Among 14 crystals that contain tin, one is sought whose band gap equals 2.946 eV to within 0.200 eV. Calculations with LDA in VASP are made for a single candidate at a time. Structural relaxation was carried out separately, with r2SCAN, before the present calculations were run.

The mean atomic mass is already known for every candidate and is listed below.

```
candidate	mean atomic mass (u)
Zn2SiSnO6 (R3)	37.4
BaSnS2 (P2_1/c)	80.0
Al2SnPbO6 (P4/mmm)	47.6
Si4GeSn2C5 (Pm)	40.2
InAg6Sn (P4/mmm)	110.1
Ba2ZrSnO6 (Fm-3m)	58.1
CdCu2SnTe4 (I-4)	108.6
Y4Hf2TiSnO14 (C2/m)	50.1
CuAuPd4Sn2 (Pmmm)	115.5
Ag5SnPbO6 (P312)	73.9
MgSnO3 (R-3)	38.2
Sc2TiSnO7 (Cm)	33.5
ScAlSnPbO6 (R3)	49.4
SiGeSn2O8 (Imm2)	38.8
```

In earlier work on crystals that contain tin, those with a higher mean atomic mass were mostly found to have a smaller band gap. Candidates are picked with this in mind. The first candidate is CdCu2SnTe4, whose band gap comes out at 0.000 eV. The value falls short of the target, so the next candidate should have a lower mean atomic mass. Y4Hf2TiSnO14, at 50.1 u, gives 2.942 eV. The result is within tolerance of the target, which identifies this as the crystal sought.